### Control of mean nearest-neighbour distance in MnFeNi5Pd (Amm2) by strain along [010] under uniaxial stress

At which strain along [010] under uniaxial stress does the mean nearest-neighbour distance of MnFeNi5Pd (Amm2) come to 2.5023 Å, within 0.0009 Å? Calculations with MACE-MPA-0, performed in MACE 0.3.16, are used to answer this. Calculations are available only at the following settings: -3.6, -2.4, -1.2 and 0 %.

At 0 %, the initial run gives 2.5041 Å. At this stage the result is too high. It is known that stretching a crystal usually moves its atoms apart. The search therefore moves to -2.4 %, where the value is 2.4947 Å. The target lies between the results at -2.4 % and 0 %, so the next run is made at -1.2 %, between the two. It gives 2.4996 Å. The search ends without a setting that satisfies the tolerance. Between the adjacent settings -1.2 % and 0 % the result crosses 2.5023 Å, but neither value is close enough. Of the two, 0 % comes closest with 2.5041 Å. Interpolating linearly, the target would be reached at about -0.5 %.